# Search among films that contain bromine for a crystal with a prescribed electron affinity

The question addressed was which of 13 films that contain bromine attains an electron affinity of 1.2 eV, within 0.1 eV. The electron affinity was calculated successively for single candidates, using PBEsol with Quantum ESPRESSO. The candidates are listed below together with their mean nearest-neighbour distance, taken from earlier calculations.

\begin{tabular}{lrrr}
\hline
candidate & crystal structure & film & mean nearest-neighbour distance (Å) \\
\hline
KTlBr2(11-20) & P-3m1 & 6.8 Å & 3.153 \\
CsBr(110) & CsCl type & 12.0 Å & 3.625 \\
Si3Br(111) & – & 9 Å, H-capped, Br at the surface & 2.290 \\
Ca2BrN(11-20) & R-3m & 5.5 Å & 2.450 \\
NaBrO3(001) & P2\_13 & 10.0 Å & 1.820 \\
RbBr(110) & CsCl type & 8.6 Å & 3.494 \\
Mg3Br4F2(100) & I4/mmm & 15.4 Å & 2.261 \\
Cs3BrCl2(11-20) & P-3m1 & 9.9 Å & 3.347 \\
Li2Ag2BrCl3(11-20) & R3m & 5.7 Å & 2.402 \\
LiBr(001) & rock salt & 10.8 Å & 2.618 \\
YTlBr4(010) & Cmmm & 20.9 Å & 2.834 \\
BaBiBrO2(100) & I4mm & 6.1 Å & 2.423 \\
CsCdBr3(10-10) & P6\_3/mmc & 6.6 Å & 2.922 \\
\hline
\end{tabular}

Among films that contain bromine, a larger mean nearest-neighbour distance has mostly been found together with a smaller electron affinity in earlier results. The choice of the next candidate is guided by this. The first candidate was KTlBr2(11-20), for which an electron affinity of 2.5 eV was obtained. Since the last result was too high, a candidate with a larger mean nearest-neighbour distance was taken. For RbBr(110) (3.494 Å), 1.6 eV was obtained. The value exceeds the target. Accordingly, CsBr(110), whose mean nearest-neighbour distance is larger at 3.625 Å, was calculated next and yielded 1.3 eV. The target of 1.2 eV is thus met within the tolerance, and the search is concluded after three runs.